The question here is which of 10 crystals of two elements has a minimum direct gap of 6.8 eV, within 0.2 eV. We calculate the minimum direct gap one candidate at a time, with RPBE in GPAW. The table below lists the formation energy of each candidate, taken from earlier calculations.

```
candidate    structure  formation energy (eV/atom)
CO2             P3_121                      −0.559
MgF2          fluorite                      −3.222
Al2O3             R-3c                      −2.745
SiC           wurtzite                      −0.232
Si5Ge             P3m1                       0.014
InP           wurtzite                      −0.261
AlN        zinc blende                      −1.164
GaP               Pa-3                      −0.233
SiC        zinc blende                      −0.236
ZnSe          wurtzite                      −0.685
```

Earlier results for crystals of two elements show that those with a higher formation energy mostly have a smaller minimum direct gap. This guides which candidate to try next.

To begin, we calculate GaP and obtain 0.2 eV. We need to go up, so we try MgF2, whose formation energy of −3.222 eV/atom is lower. The calculation gives 6.9 eV. This crystal meets the target within the tolerance. The search took two runs in total.